We are looking for a crystal among 14 crystals that contain arsenic whose effective electron mass is 0.31 mₑ, give or take 0.03 mₑ. Each candidate is calculated separately with rev-vdW-DF2 in VASP.

The table below lists the minimum direct gap of each candidate, taken from earlier calculations.

```
candidate  structure  minimum direct gap (eV)
AlBAsN           R3m                      0.6
Al2B2AsN3      P-6m2                      0.6
LiAsO2          P4mm                      1.7
AlInAsCl         R3m                      1.5
AsSI            Pnma                      1.5
BAs             P3m1                      0.7
AsF5        P6_3/mmc                      4.4
InBAsN          Amm2                      0.8
AsPO4           Pnma                      4.7
AlBAsN          Amm2                      2.2
AsS           P2_1/c                      1.6
Ge2SbAsS5       P3m1                      0.5
GaBAsN          Amm2                      1.5
SiAs2TeO8         Pm                      2.0
```

Among crystals that contain arsenic, a larger minimum direct gap mostly goes with a larger effective electron mass, according to earlier results. That helps us decide which candidate to try.

The search begins with AsF5. Its effective electron mass is 0.86 mₑ.

To bring the result down, we choose AlBAsN (Amm2), whose minimum direct gap of 2.2 eV is smaller. Its result is 0.54 mₑ.

We are above the target. The next crystal, AlInAsCl, has a smaller minimum direct gap (1.5 eV) and gives 0.50 mₑ.

Too high. We pick BAs, whose minimum direct gap is smaller at 0.7 eV, and obtain 0.33 mₑ.

That matches the target within the tolerance, and the search ends with this crystal.